Among 8 crystals that contain nickel, which one has a density of states near the Fermi level of 0.36 states/eV per atom, within 0.02 states/eV per atom? PBE calculations in CP2K are run for one candidate at a time. The crystal structures come from an earlier relaxation with PBEsol. Candidates and their known mean atomic mass:

```
candidate,structure,mean atomic mass (u)
Ni2Si,P6_3/mmc,48
TiNiIrRu,P4mm,100
LaScNiO4,I4mm,44
Ni2AuSn,Heusler,108
Fe2Ni,C2/m,57
Ni3Cu3Sn2,Amm2,76
NiCu3,P4/mmm,62
TiNiRuW,F-43m,98
```

The choice follows a trend seen in earlier results for crystals that contain nickel. There, a higher mean atomic mass mostly means a higher density of states near the Fermi level.

The search starts with TiNiRuW. The result is 1.08 states/eV per atom. The result is above the target. Ni2Si has a lower mean atomic mass (48 u) and is tried next. It gives 0.55 states/eV per atom. Too high, so the search moves to a lower mean atomic mass. LaScNiO4 has 44 u and gives 0.27 states/eV per atom. Status: no match. Expected mean atomic mass range: 44 u to 48 u, from the results so far and the search rule. Untried candidates in this range: none. Closest result: LaScNiO4, with 0.27 states/eV per atom.